We wanted to find the biaxial strain in the (110) plane at which VO (rock salt) had a strain normal to the plane of 4.3 %, give or take 0.4 %. For that we ran PBEsol in VASP 6.6.1. Only the settings -3, -1.5, +1.5 and +3 % are admissible for the calculations.

To begin with we ran at −1.5 %, and the result was 2.3 %. At this point the value was too low. We knew that a crystal that is stretched in a plane usually gets thinner across it, so we moved to −3 %, which gave 4.3 %. This result was close enough to the target of 4.3 %, and the search ended after two runs.